What pressure gives SiC (wurtzite) the volume per atom we are after

Calculations with PBEsol, run in VASP 6.6.1, are used to find the pressure that brings the volume per atom of SiC (wurtzite) to 10.283 Å³, allowing 0.010 Å³ either way. The calculations can only be run at a fixed set of settings, however: 0, 1.5, 3 and 6 GPa.

We begin at 6 GPa, which yields 10.094 Å³. At this point the value is too low. It is well established that pressure lowers the volume per atom, so 1.5 GPa is the sensible next step. It gives 10.288 Å³. That is within the tolerance, so the search stops here.